For RuS2 (Pa-3), we need the pressure at which its minimum optical phonon frequency comes to 179.75 cm⁻¹ within 0.50 cm⁻¹. We find it with r2SCAN runs in the unnamed plane-wave code. We can run at 0, 3, 6 and 9 GPa only.

At 9 GPa, the first result is 186.78 cm⁻¹. Starting from an extreme setting left just one direction open once the first value proved too high. Next in line is 3 GPa, which yields 180.00 cm⁻¹. Since this falls within the tolerance, no further run is needed.